Which of 15 crystals of space group Cmmm has a maximum zone-centre phonon frequency without LO shift of 166 cm⁻¹, within 30 cm⁻¹? The maximum zone-centre phonon frequency without LO shift is calculated for one candidate at a time. The calculations use WC in SIESTA.

Each candidate's volume per atom comes from an earlier calculation. The table gathers these values.

| candidate | volume per atom (Å³) |
|---|---|
| LiAg2Br3 | 22.7 |
| SrCd2S3 | 25.3 |
| Ta3Nb | 17.7 |
| WMo | 15.7 |
| TiSi | 14.3 |
| LuTaO4 | 12.7 |
| NbMo3 | 16.0 |
| CaCd2S3 | 23.7 |
| SiGeO4 | 8.8 |
| SnSiO4 | 10.2 |
| HfSnO4 | 12.5 |
| GeSnO4 | 11.1 |
| Hg4TeSe3 | 24.4 |
| ZrSi | 17.7 |
| W2MoSe9 | 32.1 |

The choice is guided by earlier results. In crystals of space group Cmmm, the volume per atom and the maximum zone-centre phonon frequency without LO shift mostly move in opposite directions. A larger volume per atom points to a lower maximum zone-centre phonon frequency without LO shift.

Start with SiGeO4. The calculation gives 869 cm⁻¹. The value is too high. The next crystal, Hg4TeSe3, has a larger volume per atom: 24.4 Å³. It gives 158 cm⁻¹. This crystal meets the target of 166 cm⁻¹. The search is complete.